### Screening sheets that contain bismuth for a target ionisation energy

The aim of this search is to find which of 9 sheets that contain bismuth has an ionisation energy of 6.0 eV, within 0.1 eV. The ionisation energy is calculated for one candidate at a time with PBE+D3(BJ) in VASP 6.6.1.

Earlier calculations give the following values of the band gap for the candidates.

```
candidate           form  band gap (eV)
NbBiSe2S2   single layer          0.291
Bi2Se3          3 layers          0.392
AgBiP2Se6       2 layers          1.365
BiClO           2 layers          2.691
BiAsN2F2        2 layers          2.281
Ta2GaBiSe8  single layer          0.432
BiSbTe3         3 layers          0.341
BiSb3Te5Se      2 layers          0.362
Bi4Se5S         2 layers          0.515
```

Among sheets that contain bismuth, earlier results indicate that a larger band gap mostly goes with a higher ionisation energy. The selection of candidates is guided accordingly. The first candidate is Bi2Se3, whose ionisation energy comes out as 5.5 eV. As the value is too low, the search moved to a larger band gap, taking AgBiP2Se6 (1.365 eV). The outcome was 5.4 eV. The result for AgBiP2Se6 did not follow the rule of thumb and moved away from the target. The band gap is therefore not the sole determinant, and the search continues. Because the result is too low, a candidate with a larger band gap followed, namely BiAsN2F2 with 2.281 eV. The calculated value is 6.0 eV. This crystal is therefore the one sought, and the search is concluded after three runs.